Target: a minimum direct gap of 2.639 eV for KTaO3 (cubic perovskite), to within 0.009 eV, by varying the biaxial strain in the (001) plane. Calculations were done with PBEsol in VASP. We can carry out calculations at -1.6, -0.8, 0, +0.8 and +1.6 %, and at no other settings.

Starting at 0 %, we obtain 2.705 eV. That is too high, and one run does not show which way to go, so we tried −1.6 % next, which gives 2.714 eV.

The result moved away from the target, so the next run is at +1.6 %, in the opposite direction, giving 2.621 eV. The last two points, joined by a straight line, meet the target at about +0.98 %. We used +0.8 %, the nearest setting, which gives 2.664 eV. No available setting hits 2.639 eV closely enough. It sits between the values for the neighbouring settings +0.8 % and +1.6 %, with +1.6 % the closer at 2.621 eV. A linear estimate between the two reaches the target at about +1.27 %.

All runs are collected in the following table, in the order in which they were performed.

| strain (%) | minimum direct gap (eV) |
|---|---|
| 0 | 2.705 |
| −1.6 | 2.714 |
| 1.6 | 2.621 |
| 0.8 | 2.664 |